What biaxial strain in the (001) plane gives Li2O (antifluorite) the density we want?

The aim is to find the biaxial strain in the (001) plane that gives Li2O (antifluorite) a density of 1.931 g/cm³, within 0.006 g/cm³. This is worked out with a series of calculations using SevenNet-l3i5 in SevenNet. The choice is limited to the settings that can actually be calculated, namely 0, +1.2, +2.4 and +3.6 %.

To begin with, a run at 0 % gives 1.970 g/cm³. Physics gives a clear hint here, since stretching a crystal usually lowers its density. As the value so far is too high, the next step is +1.2 %, which yields 1.929 g/cm³. This is close enough to the target of 1.931 g/cm³, and the search stops.